There are 12 crystals that contain indium to choose from. The aim is a formation energy of −0.48 eV/atom, within 0.08 eV/atom. Candidates are calculated one after the other with MACE-MPA-0+D3(BJ) in MACE.

We begin with known results. Earlier calculations provide the mean nearest-neighbour distance of each candidate, as listed below.

| candidate | mean nearest-neighbour distance (Å) |
|---|---|
| Zn3GaInO6 (R3m) | 1.99 |
| GaInN2 (P3m1) | 2.01 |
| In2Ge2O7 (C2/m) | 1.83 |
| GaIn3N4 (P3m1) | 2.08 |
| YGaIn2O6 (R3) | 2.07 |
| Al5InAs2P4 (P1) | 2.39 |
| InAgS2 (P-4m2) | 2.50 |
| Ga3In2As5 (Cm) | 2.50 |
| InSeBr (Pnma) | 2.70 |
| LiInSn2O6 (Pmm2) | 2.01 |
| HfIn4Si2GeO14 (Cm) | 1.80 |
| In4Te2SeS (P3m1) | 2.72 |

The choice is guided by a trend. For crystals that contain indium, those with a larger mean nearest-neighbour distance mostly show a higher formation energy. First, In2Ge2O7 is calculated. Its formation energy is −1.85 eV/atom. This is too low. The next candidate should have a larger mean nearest-neighbour distance. We take Al5InAs2P4, with a mean nearest-neighbour distance of 2.39 Å. It gives −0.46 eV/atom. The search is complete after two runs. This is the crystal sought.